Goal: find a crystal among 10 crystals of space group I-42m with a band gap of 3.6 eV ± 0.1 eV. Each candidate gets its own HSE06 run in VASP. We already have the volume per atom for all candidates from earlier calculations:

| candidate | volume per atom (Å³) |
|---|---|
| Ga2CdSnAs4 | 25.51 |
| AgAu2PSe4 | 24.77 |
| Zn2GaAgS4 | 20.78 |
| Li2CdSnS4 | 22.71 |
| SrCaTi2O6 | 11.50 |
| GaAgHg2Te4 | 33.08 |
| B4AsP3 | 12.01 |
| Mg2AlCuSe4 | 24.00 |
| NbCu3Te4 | 27.39 |
| Mg2AlAgS4 | 22.01 |

Earlier results for crystals of space group I-42m show that those with a larger volume per atom mostly have a smaller band gap. That guides which candidate to try.

Li2CdSnS4 goes first and comes out at 3.1 eV. Too low. Going to a smaller volume per atom, I picked Zn2GaAgS4 (20.78 Å³), which gives 2.7 eV. Against the rule of thumb, Zn2GaAgS4 moved away from the target. Volume per atom is a guide, not the whole story. As the result was below the target, the next candidate needed a smaller volume per atom. B4AsP3, with 12.01 Å³, gave 1.9 eV. With B4AsP3, the result moved off target despite its volume per atom. The search goes on. Since the value is too low, SrCaTi2O6 is tried next, having a smaller volume per atom of 11.50 Å³. It yields 3.7 eV. This result fits, so this crystal is the answer and the search ends.